Which biaxial strain in its plane gives Sc2TeSe2 (single layer) a mean nearest-neighbour distance of 2.766 Å? A deviation of up to 0.001 Å is accepted. The mean nearest-neighbour distance is calculated with PBE in CP2K. Calculations can be done for -1.5, -0.75, 0, +0.75 and +1.5 % and for no other setting.

At -0.75 %, the result is 2.746 Å. The result is too low, and stretching a crystal usually moves its atoms apart. So 0 % is the next setting. It yields 2.752 Å.

The linear estimate from the last two runs is about +1.75 %. We take +1.5 %, the nearest available, and obtain 2.766 Å. That is within the tolerance, so no further run is needed. Total: three runs.

The following table gathers the runs above in the order made.

```
strain (%)  mean nearest-neighbour distance (Å)
-0.75                                     2.746
0                                         2.752
1.5                                       2.766
```